### Crystals that contain magnesium and their formation energies: finding a match

Let's find which of 9 crystals that contain magnesium reaches a formation energy of -0.768 eV/atom, within 0.100 eV/atom. The formation energy of each candidate comes from r2SCAN+rVV10 in the unnamed code, one at a time. The table gives the mean atomic mass for each candidate, which we have already.

| candidate | mean atomic mass (u) |
|---|---|
| MgCdTe2 (P-4m2) | 97.98 |
| MgMnS2 (P-4m2) | 35.84 |
| NaMgF3 (Cmcm) | 20.86 |
| Mg2ZnCdSe4 (P4/mmm) | 67.79 |
| MgSiAsP (I2_12_12_1) | 39.57 |
| Mg2Zn2Cd2Se5S (P3m1) | 69.26 |
| MgZn4S5 (I-4m2) | 44.61 |
| MgHfO3 (R3c) | 50.16 |
| NaMgF3 (Pnma) | 20.86 |

Earlier results for crystals that contain magnesium show that those with a higher mean atomic mass mostly have a higher formation energy. That gives us a way to choose the next candidate. The first candidate is Mg2ZnCdSe4, which gives -1.008 eV/atom. Too low. We go to a higher mean atomic mass and take Mg2Zn2Cd2Se5S, whose mean atomic mass is 69.26 u. That gives -0.991 eV/atom. The result is below the target, so we pick a crystal with a higher mean atomic mass, namely MgCdTe2 at 97.98 u, and get -0.767 eV/atom. Since the result is within the tolerance of the target value, this is the crystal we wanted.